Exercise: setting the lattice parameter b of AlCuI3Br (Cm) by changing the pressure

Using PBE+D3(BJ) in GPAW 26.7.0, we search for the pressure at which the lattice parameter b of AlCuI3Br (Cm) equals 3.877 Å within 0.002 Å. In this exercise, calculations are limited to 0, 0.5, 1 and 1.5 GPa.

Starting at 0 GPa, we obtain 3.893 Å.

At this point the result is too high, and pressure usually shortens the lattice parameters. The search therefore continues with 0.5 GPa, which yields 3.878 Å.

That is close enough to the target of 3.877 Å, and we stop after two runs.